The aim of this part of the work was to locate the thickness of a film with (110) faces for which the surface energy of ScN (rock salt) equals 2.538 J/m² within a tolerance of 0.006 J/m². The calculations were carried out with MACE-MPA-0 in MACE 0.3.16. Since runs are possible only at 6.3, 9.5, 12.7 and 15.8 Å, the answer is restricted to these values.

The search started from 6.3 Å, which gives a value of 2.274 J/m². With the first run at the edge of the range giving too low a value, the search could continue in one direction only, and the run at 12.7 Å then gave 2.538 J/m². The result is thus within the tolerance, and the search concluded after two runs in total.